**Search over biaxial strain in the (100) plane for a chosen band gap of LaVO4 (I4_1/amd)**

At which biaxial strain in the (100) plane does the band gap of LaVO4 (I4_1/amd) come to 3.147 eV, within 0.007 eV? This was answered with TPSS calculations in Quantum ESPRESSO 7.5. The geometries came from an earlier relaxation with r2SCAN. Runs were possible only at 0, +1, +2 and +3 %.

The first run, at 0 %, gave 3.258 eV. The search opened at an extreme setting. The value there exceeded the target, so the next run moved inward to +2 %, which yielded 3.161 eV. The direction was right, the step too small. The next run, at +3 %, gave 3.124 eV. No available setting satisfied the tolerance. The two neighbouring runs, +2 % and +3 %, enclosed 3.147 eV between them. The nearer result belonged to +2 % (3.161 eV), and linear interpolation indicated about +2.4 %.